Searching crystals that contain cadmium for a target effective hole mass

Among 14 crystals that contain cadmium, one with an effective hole mass of 0.346 mₑ to within 0.010 mₑ is sought. Each candidate in turn is calculated with PBEsol+D3(BJ) in GPAW. The structures entering these calculations are those obtained earlier by relaxation with PBEsol. Earlier calculations give the minimum direct gap of each candidate, as listed below.

| candidate | structure | minimum direct gap (eV) |
|---|---|---|
| Cd3Te2Se | Imm2 | 0.469 |
| MgBeCd2Te4 | P3m1 | 1.188 |
| Cd3SeS2 | I-4m2 | 0.755 |
| Mg3Zn4CdO8 | Pm | 0.856 |
| MgCdSeS | P3m1 | 1.613 |
| BeCdSeS | P3m1 | 0.947 |
| MgZnCdTe3 | P3m1 | 0.978 |
| Cd4SeS3 | P-43m | 0.860 |
| ZnCdSnTe3 | P3m1 | 1.129 |
| CdSiAs2 | I-42d | 0.584 |
| MgCd2S3 | Imm2 | 1.659 |
| MgCd2Se3 | Imm2 | 1.090 |
| MgCd2Te3 | Imm2 | 1.176 |
| Zn3CdSeS3 | R3m | 1.444 |

The choice of candidates rests on earlier results for crystals that contain cadmium: in these, a larger minimum direct gap usually comes with a larger effective hole mass.

The calculation for the first candidate, Cd3Te2Se, yields 0.125 mₑ. Too low a result calls for a larger minimum direct gap. The choice falls on BeCdSeS, whose minimum direct gap is 0.947 eV, and it gives 0.342 mₑ. This crystal is therefore the one sought, and the search ends.